Which of 14 crystals of space group P4/mmm has a bulk modulus of 53.6 GPa, within 10.0 GPa? We calculate the bulk modulus for one candidate at a time, with optB88-vdW in CP2K 2026.2. From earlier calculations we already know the mean nearest-neighbour distance for each candidate:

| candidate | mean nearest-neighbour distance (Å) |
|---|---|
| Na2ClF | 2.622 |
| TaNbC2 | 2.238 |
| HfTaC2 | 2.267 |
| HfWCN | 2.187 |
| TiTaC2 | 2.201 |
| NbMo3 | 2.766 |
| CsSnI2Cl | 3.224 |
| CsSnICl2 | 3.120 |
| SnPbTeS | 3.142 |
| KCuF2 | 2.467 |
| HfTiCN | 2.210 |
| CdPbSe2 | 3.020 |
| AuPt | 2.850 |
| HfTiC2 | 2.249 |

We can use a trend from earlier results: in crystals of space group P4/mmm, a larger mean nearest-neighbour distance usually comes with a lower bulk modulus.

The calculation for Na2ClF, the first candidate, gives 33.8 GPa. This lies below the target. A crystal with a smaller mean nearest-neighbour distance comes next, namely KCuF2 (2.467 Å), and the result is 52.5 GPa. That matches 53.6 GPa closely enough, and we have found our crystal.